The task is to find the share of Te replaced by Se at which WTe2 (P6_3/mmc) has a volume per atom of 25.39 Å³, to within 0.20 Å³, using calculations with rev-vdW-DF2 in VASP. For this task, the runs have been set up at 0, 25, 50, 75 and 100 % and at no other settings.

The first calculation, at 25 %, yields 24.16 Å³.

The value lies below the target. Since one run does not show the direction, we try 0 % next, which gives 25.48 Å³.

This result is within the tolerance, which completes the search.